Crystals that contain germanium: identification of a crystal with a specified band gap

Which of 13 crystals that contain germanium has a band gap of 2.216 eV, within 0.100 eV? The band gap is calculated with r2SCAN in GPAW, one candidate at a time. Prior to these calculations, all structures had been relaxed with PBEsol. Candidates and their mean atomic masses, known in advance:

```
candidate            mean atomic mass (u)
Si5Ge (Pm)                          35.51
SiGeSn2O8 (Immm)                    38.84
Na2GeO3 (Cmc2_1)                    27.77
La2Ru6SiGe3 (P-6m2)                 94.18
CoWGe (P-62m)                      105.13
Cs2GeSnBr6 (P4/mmm)                 93.66
MgGeO3 (R32)                        28.99
Ge4Te3Se (Pm-3m)                    94.04
CoNi3Si2Ge2 (P4mm)                  54.56
SiGeO4 (I4_1md)                     27.45
RhGe (P2_13)                        87.77
Ge2Bi2Te5 (Cm)                     133.47
SiGe3O8 (C2/m)                      31.16
```

Earlier results for crystals that contain germanium show that those with a higher mean atomic mass mostly have a smaller band gap. This trend, which holds for crystals that contain germanium, was used to guide the choice.

Ge4Te3Se is calculated first: 0.000 eV. To raise the value, SiGeSn2O8 is calculated (mean atomic mass 38.84 u, lower): 2.190 eV. This result meets the target of 2.216 eV, so the crystal sought has been found, after two runs.